Biaxial strain in the (010) plane as a control on the in-plane stress of Sr2SnS4 (Ama2)

This search looks for the biaxial strain in the (010) plane that brings the in-plane stress of Sr2SnS4 (Ama2) to -0.995 GPa within 0.200 GPa. All runs use PBEsol in SIESTA. Only the settings -2.4, -1.2, +1.2 and +2.4 % were available for the runs.

Starting at -2.4 %, the calculation gives -2.340 GPa.

It is known that more stretching needs more tensile stress. With the current value too low, this points to +1.2 %, and the result there is 0.995 GPa.

Drawing a straight line through the last two results puts the target at about -0.9 %. Of the available settings, -1.2 % is nearest, and it gives -1.109 GPa.

With this value inside the tolerance, the search stops after three runs.